The bulk modulus is to be calculated, candidate by candidate, for 11 crystals of space group Imm2 that contain arsenic until one matches 49.40 GPa within 3.00 GPa. All runs use PBE in VASP.

The table lists the formation energy for every candidate, taken from previous calculations.

```
candidate,formation energy (eV/atom)
In3SbAs2,-0.190
AlGa4SbAs4,-0.316
GaIn4As3P2,-0.246
Ga2InAsP2,-0.316
In3AsP2,-0.232
GaIn2Sb2As,-0.151
Al3Ga2Sb4As,-0.193
Al3SbAs2,-0.361
Nb2AsP,-0.855
Al2GaAsN2,-0.664
Cs3Rb2Ca2As3,-0.528
```

The choice of the next candidate follows a trend seen in earlier results for crystals of space group Imm2 that contain arsenic: a higher formation energy mostly accompanies a lower bulk modulus. The first candidate is AlGa4SbAs4, with a bulk modulus of 58.03 GPa. This is too high, so a crystal with a higher formation energy follows: GaIn4As3P2, with −0.246 eV/atom. It gives 54.46 GPa. The value is too high. Next comes In3AsP2, with a higher formation energy of −0.232 eV/atom, giving 54.99 GPa. In3AsP2 departs from the rule of thumb, as its result lies further from the target. Factors beyond formation energy play a role. Since the value lies above the target, we choose Al3Ga2Sb4As, a crystal with a higher formation energy (−0.193 eV/atom). It returns 50.23 GPa. The search concludes with this crystal, which matches the target.